# Matching a target effective hole mass within a set of crystals of space group C2/m

Sequential PBE+D3(BJ) calculations in VASP 6.6.1 are used to identify, among 11 crystals of space group C2/m, a crystal with an effective hole mass of 0.973 mₑ within 0.100 mₑ. From earlier calculations, the candidates have the following minimum direct gaps:

```
candidate,minimum direct gap (eV)
LiAsI4,1.48
CdHgCl4,2.55
WMoTeSe3,1.01
B2PN,1.04
CdHgBr4,2.03
CuPH2O2,1.21
AlAgCl4,3.15
ZrHf4S10,0.91
NiPS3,0.72
WTeS,1.10
ZrHfS4,0.73
```

Among crystals of space group C2/m, previous calculations indicate that those with a larger minimum direct gap mostly have a larger effective hole mass, which is used to select the next candidate.

Starting with ZrHfS4, the effective hole mass is 0.640 mₑ.

The last value lies below the target. Moving to a larger minimum direct gap, ZrHf4S10 (0.91 eV) is calculated, and 0.654 mₑ is obtained.

The result is too low. Next is a crystal with a larger minimum direct gap: WTeS, with 1.10 eV. It gives 1.056 mₑ.

This is the crystal that was sought, and the search ends.